Screening crystals that contain lithium for a given band gap

My goal was to find, among 8 crystals that contain lithium, one whose band gap comes to 1.43 eV within 0.06 eV. I ran B3LYP calculations in PySCF 2.15.1 for one candidate at a time. All structures had been relaxed with r2SCAN first, and I used them as they were. The table below gives the mean atomic mass of each candidate, known before the search.

| candidate | mean atomic mass (u) |
|---|---|
| LiAlSi (half-Heusler) | 20.67 |
| Li2Te (antifluorite) | 47.16 |
| Li3As (P6_3/mmc) | 23.94 |
| Li3N (P6_3/mmc) | 8.71 |
| Li3Sb (Fm-3m) | 35.65 |
| Li3Bi (Fm-3m) | 57.45 |
| Li3P (P6_3/mmc) | 12.95 |
| LiAlSn (half-Heusler) | 50.88 |

Earlier results for crystals that contain lithium show that those with a higher mean atomic mass mostly have a smaller band gap, so I used that to guide my choice. For Li3N, my first calculation, I got 3.02 eV. The result exceeded the target, and a candidate with a higher mean atomic mass was chosen, Li3Sb at 35.65 u. This gave 1.78 eV. Joining the last two results with a straight line, I expected the target at a mean atomic mass of roughly 43.25 u. So I took Li2Te (47.16 u) and got 4.37 eV. Li2Te moved the result away from the target despite its mean atomic mass, which shows that mean atomic mass isn't the whole story. The search went on from there. Since the value was too high, the next candidate needed a higher mean atomic mass. We took Li3Bi (57.45 u), which gave 1.41 eV. That makes this the crystal I was after, matching 1.43 eV closely enough.